For MgMn4S6 (R-3), the task is to locate the biaxial strain in the (0001) plane that gives a volume per atom of 14.571 Å³, with a tolerance of 0.050 Å³. The runs are done with PBEsol in VASP. We cannot choose the setting freely, because runs are possible only at -3.6, -2.4, -1.2 and 0 %.

Our first run is at 0 %. It gives 15.226 Å³. As stretching a crystal usually gives it more volume, and the present value is too high, the search moves towards -1.2 %. With this setting we obtain 14.903 Å³. A straight line through the last two runs reaches the target at about -2.4 %. The nearest setting available is -2.4 %, which gives 14.573 Å³. This result is close enough to the target of 14.571 Å³, and the search stops after three runs.